For GaIn5P6 (P3m1), the question was which strain along [0001] under uniaxial stress would bring the minimum direct gap to 0.420 eV, within 0.005 eV. Runs with PBEsol in Quantum ESPRESSO were made to settle it. Calculations were limited to the settings -1.5, -0.75, 0, +0.75 and +1.5 %.

The search started with a run at −1.5 %, which gave 0.482 eV. With the first run at the end of the available range and its result too high, every remaining candidate lay on one side. We took −0.75 % next and obtained 0.469 eV. Treating the last two results as lying on a straight line gave an estimate of about +2.08 %, so the next run was made at +1.5 %, yielding 0.391 eV. From the last two runs, a linear estimate put the target at about +0.66 %. The nearest setting we could use was +0.75 %. It gave 0.423 eV. The value was within the tolerance of the target, which ended the search.